# Screening crystals that contain selenium for a target band gap

The question is which of 10 crystals that contain selenium has a band gap of 0.365 eV, within 0.040 eV. I calculate the band gap with r2SCAN in the unnamed plane-wave code, one candidate at a time. I collected the mean nearest-neighbour distance of the candidates from earlier calculations in the following table.

| candidate | structure | mean nearest-neighbour distance (Å) |
|---|---|---|
| Hg5Te4Se | R3m | 2.794 |
| LaNbSe4 | I4_1/a | 2.529 |
| TaNbTe5Se3 | P1 | 2.764 |
| TlCd2AgSe4 | I-42m | 2.655 |
| Ni3Cu3Se5S | P3m1 | 2.316 |
| AlGaCu2Te2Se2 | C2 | 2.473 |
| AlInSe2 | Pmmn | 2.614 |
| Nb4SeS3 | P-6m2 | 2.536 |
| MgSeO4 | Cmcm | 1.703 |
| Sn3TeSe2 | C2/c | 2.992 |

Earlier results for crystals that contain selenium show that those with a larger mean nearest-neighbour distance mostly have a smaller band gap. This relation guides the choice among the candidates.

I began with AlGaCu2Te2Se2. Its band gap comes out as 0.855 eV. Above the target, so next comes AlInSe2, whose mean nearest-neighbour distance is larger at 2.614 Å. It gives 0.351 eV. That is within tolerance of the target, so this is the crystal the search was for.